For Bi2BrClO2 (single layer), we want the biaxial strain in its plane at which its minimum direct gap equals 3.119 eV within 0.020 eV. Runs with PBEsol in FLEUR settle this. The crystal structures had been relaxed with r2SCAN before these calculations. The settings available for the runs were -2, -1, 0, +1 and +2 %, and no others.

At 0 %, the first calculation gives 3.008 eV.

The result falls short of the target, and one run gives no direction, so the next run is at +1 %. It gives 2.893 eV.

Going by a straight line through the last two runs, the target lies at about −1.0 %. So the next run is at −1 %, the nearest possible setting, which gives 3.123 eV.

The result at −1 %, 3.123 eV, is close enough to 3.119 eV, and the search ends after three runs.